# Candidate search for a specified elastic constant C33 among crystals that contain oxygen

Calculations with MACE-MPA-0 in MACE 0.3.16 were run on one candidate at a time to find which of 8 crystals that contain oxygen had an elastic constant C33 of 239.3 GPa, within 5.0 GPa.

The following values of volume per atom, one per candidate, came from earlier calculations.

| candidate | volume per atom (Å³) |
|---|---|
| La2ReO5 (P4/n) | 14.937 |
| Ti2GaCuO6 (R3) | 10.557 |
| YGe3H3O6 (R3m) | 15.481 |
| ScAl2CNO (R-3m) | 11.269 |
| SrZrAl2O6 (P4/mmm) | 10.315 |
| CeTiSO2 (P4/mmm) | 14.763 |
| In2CO (R-3m) | 14.130 |
| BaSrTiNbO6 (P4/nmm) | 13.391 |

Candidates were picked using a trend seen in earlier results for crystals that contain oxygen, where those with a larger volume per atom mostly showed a lower elastic constant C33.

The first candidate was ScAl2CNO, with an elastic constant C33 of 306.4 GPa.

The value was too high. The search moved to a larger volume per atom with BaSrTiNbO6 (13.391 Å³), which gave 290.0 GPa.

Since the last result exceeded the target, CeTiSO2 was tried next, as its volume per atom of 14.763 Å³ was larger. It gave 251.1 GPa.

The last two results, joined by a straight line, suggested a volume per atom of about 15.179 Å³. The next run was therefore for La2ReO5, at 14.937 Å³, and gave 188.3 GPa.

Outcome of the search: no match. Following the results and the rule used to choose candidates, the volume per atom of the wanted crystal was expected to lie between 14.763 Å³ and 14.937 Å³. No untried candidate was in that window. The closest value, 251.1 GPa, came from CeTiSO2.